Among 12 crystals of four elements, one is wanted with a band gap of 3.3 eV, give or take 0.1 eV. The band gap comes from LDA calculations in GPAW, run for one candidate at a time. Earlier calculations already give the formation energy for every candidate, as listed here.

\begin{tabular}{lr}
\hline
candidate & formation energy (eV/atom) \\
\hline
Al2Ga3In3Sb8 (Cm) & -0.11 \\
Mg6ZnCdS8 (Cmmm) & -1.35 \\
ZrHfTi2N4 (Cm) & -2.12 \\
AlGa5PN5 (P3m1) & -0.67 \\
Fe6RuOsC8 (R3) & 0.46 \\
Li2ZnSnS4 (I-42m) & -0.98 \\
ZnCu2SiS4 (I-42m) & -0.68 \\
AlGa4In3As8 (Pm) & -0.28 \\
BaZr2PbO6 (P4/mmm) & -3.22 \\
ScAlMgO4 (Imma) & -3.44 \\
Ga3Au2Ir2Sn3 (Pm) & -0.22 \\
LaAl2InO6 (R32) & -3.09 \\
\hline
\end{tabular}

For crystals of four elements, earlier results point to a simple pattern: the formation energy and the band gap tend to move in opposite directions. A higher formation energy mostly means a smaller band gap, and the choice follows from that.

1. The first candidate is ScAlMgO4, and its band gap comes out as 4.3 eV.
2. Since the result is above the target, a crystal with a higher formation energy comes next. ZrHfTi2N4, at −2.12 eV/atom, gives 0.0 eV.
3. A linear estimate based on the last two results gives a formation energy of about −3.13 eV/atom. Since LaAl2InO6 is nearest among those left, at −3.09 eV/atom, it is calculated next and gives 2.0 eV.
4. Too low. Moving to a lower formation energy, the next choice is BaZr2PbO6 (−3.22 eV/atom), which yields 3.3 eV.

The result falls within the tolerance, so this crystal is the answer and no more candidates need checking.